The aim of this part of the work was to locate the thickness of a film with (10-10) faces for which the band gap of AlN (wurtzite) equals 2.713 eV within a tolerance of 0.009 eV. The calculations were carried out with PBE in ABINIT. Since runs are possible only at 8.1, 10.8, 13.5 and 16.3 Å, the answer is restricted to these values.

The search started from 10.8 Å, which gives a value of 2.617 eV. The result lies below the target. Because one run alone does not indicate the direction of change, we carried out a second calculation at 8.1 Å, which yields 2.518 eV. Since the change went the wrong way, the following run was placed on the opposite side, at 13.5 Å. It gives 2.672 eV. Although the change went the right way, it was too small, and the next calculation was therefore made further on, at 16.3 Å. It yields 2.707 eV. The result is thus within the tolerance, and the search concluded after four runs in total.